For SnS2 (CdI2 type), we searched for the biaxial strain in the (0001) plane yielding a volume per atom of 23.41 Å³ within 0.05 Å³, with each run calculated at the optB86b-vdW level in VASP 6.6.1. Runs can be carried out only at -2, -1, 0, +1 and +2 %, with no intermediate settings.

At -2 %, the initial run returns 22.47 Å³. It is known that stretching a crystal usually gives it more volume. As the value reached so far is too low, the search moves to the side this points to, where 0 % gives 22.99 Å³. A straight line through the last two runs reaches the target at about +1.6 %. The nearest available setting is +2 %, which gives 23.43 Å³. The result lies close enough to 23.41 Å³ to fall within the tolerance, and no further runs are needed.